# Finding a target Debye temperature among crystals of space group C2

Goal: among 11 crystals of space group C2, one with a Debye temperature of 710 K, within 10 K. I run PBE in the unnamed plane-wave code on the candidates one after the other. For each candidate I already have the mean atomic mass:

```
candidate,mean atomic mass (u)
Ta4AsP3,111.5
GeSn3F8,48.4
Si2GeSnO8,31.3
Ga3In2Sb5,104.8
MgZn3Cd2O6,45.1
Zn2Ge2As3P,66.5
TaNb3P4,72.9
ZnHg2Se3,117.2
ScAlSi2O7,21.8
Al2AsP,40.0
Si2GeO6,25.0
```

I go by a trend among crystals of space group C2: a higher mean atomic mass usually comes with a lower Debye temperature.

First run: Al2AsP, with a Debye temperature of 448 K. To bring the value up I chose ScAlSi2O7, whose mean atomic mass of 21.8 u is lower. Its result is 712 K. Close enough to 710 K. This is the one.